At which pressure does the volume per atom of KNbO3 (P4mm) reach 12.88 Å³, within 0.04 Å³? Calculations with r2SCAN in the unnamed code answer this. Calculations are available only at the following settings: -2, -1, 0, 0.9, 1.8, 2.1, 4.2, 4.5, 9, 15, 18, 22.5, 30 and 60 GPa.

We start at 1.8 GPa and obtain 12.80 Å³.

The value so far is too low. Since pressure lowers the volume per atom, the next run moves to 0.9 GPa, which gives 12.89 Å³.

Here the result meets the tolerance, and the search ends.